Using r2SCAN in GPAW, we look through 15 crystals that contain strontium one by one for a formation energy of -2.451 eV/atom, within 0.100 eV/atom. Earlier calculations give the following mean nearest-neighbour distances for the candidates.

```
candidate,structure,mean nearest-neighbour distance (Å)
SrAuSi3,I4mm,2.680
Sr3SiO,Pm-3m,2.731
SrHg2As2,P-3m1,2.813
Cs3Sr,Cu3Au type,5.172
SrPd2Sb2,I4/mmm,2.853
SrTe,rock salt,3.351
SrScGeH,P-6m2,2.472
SrIn2Si2,I4/mmm,2.775
SrWO4,I4_1/a,1.915
SrCu2As2,I4/mmm,2.634
SrSe,rock salt,3.136
CsSrF3,cubic perovskite,2.586
SrSnO3,cubic perovskite,2.195
SrMnCuAs2,I-4m2,2.660
SrCaZrHfO6,F-43m,2.225
```

Earlier results for crystals that contain strontium show that those with a larger mean nearest-neighbour distance mostly have a higher formation energy, which guides the choice.

The search begins with SrIn2Si2, giving -0.140 eV/atom.

This is above the target, so we move to a crystal with a smaller mean nearest-neighbour distance, namely SrSnO3 (2.195 Å), which gives -2.458 eV/atom.

This crystal is the one sought, which ends the search after two runs.